Which share of Bi replaced by Ga gives AlBi3O6 (R3) a mean nearest-neighbour distance of 1.947 Å within 0.005 Å? Calculations with PBEsol in VASP 6.6.1 answer this. Only 0, 33.3, 50, 83.3 and 100 % can be used as settings for the runs.

The first run, at 0 %, gives 2.060 Å. Too high a value from the first run, made at the outermost setting, leaves one side to search. Running 50 % next yields 1.962 Å. The change was in the right direction but too small, so the next run is at 100 %. It gives 1.908 Å. The target lies between the results at 50 % and 100 %, so the next run is at 83.3 %, between them. It gives 1.936 Å. No available setting reaches the target of 1.947 Å within the tolerance. The target lies between the results at the neighbouring settings 50 % and 83.3 %, but neither is close enough. The closest is 83.3 %, with 1.936 Å. A straight line between the two results reaches 1.947 Å at about 69 %.